A target transverse speed of sound among crystals of space group P-6m2

The search covers 12 crystals of space group P-6m2 for a transverse speed of sound of 2.499 km/s, within 0.090 km/s. Each candidate is run separately with SevenNet-l3i5 in SevenNet.

Earlier calculations give the mean nearest-neighbour distance of each candidate:

```
candidate  mean nearest-neighbour distance (Å)
Sc2GaInO6                                2.055
RbIn6Ni4                                 2.689
TaCo6W                                   2.493
Ti2Se2O                                  2.332
VMo2C3                                   2.159
Y2ScAlO6                                 2.030
Co6NiPt                                  2.501
Mo2GeC                                   2.316
Sr2NiCuP2                                2.610
Sc2NiGeN4                                1.988
NbAlMoC                                  2.320
Sc2AlGaO6                                1.955
```

Among crystals of space group P-6m2, those whose mean nearest-neighbour distance is larger have mostly shown a lower transverse speed of sound in earlier results. The search uses this as a guide.

1. The first candidate, Sc2GaInO6, gives 3.494 km/s.
2. To come down, the next choice is Ti2Se2O, whose mean nearest-neighbour distance of 2.332 Å is larger. It gives 2.769 km/s.
3. A straight line through the last two results puts the target at a mean nearest-neighbour distance of about 2.435 Å. Of those left, TaCo6W comes nearest (2.493 Å) and gives 2.460 km/s.

That matches the target of 2.499 km/s, so this is the crystal sought, found after three runs.